# Crystals of three elements screened for a prescribed elastic constant C33

From a set of 13 crystals of three elements, a crystal with an elastic constant C33 of 65.7 GPa, allowing a deviation of 10.0 GPa, is to be found. Each candidate is calculated individually in CP2K 2026.2 at the PBE level. For each candidate, the volume per atom obtained in earlier calculations is shown below.

| candidate | volume per atom (Å³) |
|---|---|
| KLuF4 (R-3m) | 16.1 |
| WSiC2 (P6_3mc) | 11.7 |
| Pb2SeS (P3m1) | 35.6 |
| NaInF4 (R-3m) | 13.6 |
| TiSiGe2 (P-4m2) | 23.9 |
| AlInAs2 (P-4m2) | 26.5 |
| LaLuO3 (P6_3/mmc) | 16.5 |
| GaInN2 (P-4m2) | 14.0 |
| TiNiSi2 (P4/mmm) | 12.9 |
| LiGaS2 (R-3m) | 16.9 |
| YAgS2 (R-3m) | 21.6 |
| CoNi3Sn4 (R3) | 16.9 |
| AlIn2N3 (P-3m1) | 11.6 |

Earlier results for crystals of three elements show that those with a larger volume per atom mostly have a lower elastic constant C33. This is used to guide the choice of candidates.

The search starts with NaInF4, which gives 79.4 GPa. This result is above the target, so a crystal with a larger volume per atom is taken next: GaInN2, whose volume per atom is 14.0 Å³. It gives 200.6 GPa. Contrary to expectation, GaInN2 gives a value further from the target. This indicates that the volume per atom is not all that counts, and further candidates are considered. A larger volume per atom is sought in the next candidate because the last result lies above the target. This leads to YAgS2, with 21.6 Å³, which gives 71.7 GPa. With this result inside the tolerance, the crystal is identified as the one sought, after three runs.